Among 11 crystals of two elements, a crystal with a longitudinal speed of sound of 5.2 km/s, within 0.1 km/s, was sought. The longitudinal speed of sound was calculated for one candidate at a time with PBEsol in VASP.

The table below lists the mean nearest-neighbour distance of each candidate as known from earlier calculations.

```
candidate	structure	mean nearest-neighbour distance (Å)
MnAg3	Cu3Au type	2.85
TiAl	P4/mmm	2.80
CsCl	zinc blende	3.32
MgSe	wurtzite	2.57
Ti2Ag	I4/mmm	2.81
NaCu2	cubic Laves	2.66
OsRe	Pmma	2.69
ScAu	CsCl type	2.91
TaC	WC type	2.26
CePt	CsCl type	3.04
ScPt2	cubic Laves	2.78
```

Within crystals of two elements, earlier results link a larger mean nearest-neighbour distance to a lower longitudinal speed of sound in most cases. The candidates were chosen on this basis.

1. First, OsRe was calculated. The result is 5.9 km/s.
2. The value lies above the target. Ti2Ag, whose mean nearest-neighbour distance is larger at 2.81 Å, was calculated next and gives 5.2 km/s.

With this result within the tolerance, the search is complete. It required two runs.